# Adjusting the strain along [001] under uniaxial stress to obtain the required density in BaSrZr2O6 (Imm2)

This section determines, by PBE calculations in VASP, the strain along [001] under uniaxial stress that brings the density of BaSrZr2O6 (Imm2) to 5.674 g/cm³ with a tolerance of 0.005 g/cm³. Calculations can be run only at the following settings: -1.2, 0, +1.2 and +2.4 %.

The first run, at -1.2 %, gives 5.733 g/cm³. The value so far is too high. Since stretching a crystal usually lowers its density, the next setting lies on the side this indicates, and 0 % gives 5.703 g/cm³. Fitting a straight line to the last two results puts the target at roughly +1.2 %. The closest setting that can be used is +1.2 %, and it gives 5.672 g/cm³. That lies within tolerance of the target of 5.674 g/cm³, and the search stops after three runs.